The aim is to find, among 11 crystals of three elements, one with an estimated Vickers hardness of 7.31 GPa, within 0.10 GPa. Candidates are calculated one at a time with PBEsol in the unnamed code.

The table below lists the mean nearest-neighbour distance of each candidate, taken from earlier calculations.

```
candidate  structure  mean nearest-neighbour distance (Å)
GaAlSb2         P3m1                               2.6527
Ga7As3P4          R3                               2.3754
Al5InP6         P31m                               2.3780
Si14GeSn       P-42m                               2.3739
Al3As2P         Imm2                               2.4000
Al4AsP3           Cm                               2.3762
Al4Sb3As       P-43m                               2.5634
Ga3AsP2         Imm2                               2.3680
Ga5AsP4         Imm2                               2.3619
Al2In3P5        Imm2                               2.4193
Si4GeC          P3m1                               2.1309
```

Guiding the choice here is a trend from earlier results for crystals of three elements, in which a larger mean nearest-neighbour distance mostly comes with a lower estimated Vickers hardness.

The first candidate is Ga5AsP4, with an estimated Vickers hardness of 7.70 GPa. Too high. Next comes Al3As2P, whose mean nearest-neighbour distance is larger at 2.4000 Å, and it gives 6.28 GPa. From a linear estimate through the last two results, the target lies near a mean nearest-neighbour distance of 2.3724 Å. The closest remaining candidate is Si14GeSn, at 2.3739 Å, giving 8.53 GPa. Al5InP6 follows, as its mean nearest-neighbour distance of 2.3780 Å is larger and the last result was too high. The result is 6.30 GPa. Ga7As3P4 follows, as its mean nearest-neighbour distance of 2.3754 Å is smaller and the last result was too low. The result is 7.36 GPa. With the target of 7.31 GPa met within the tolerance, this crystal is the one that was looked for.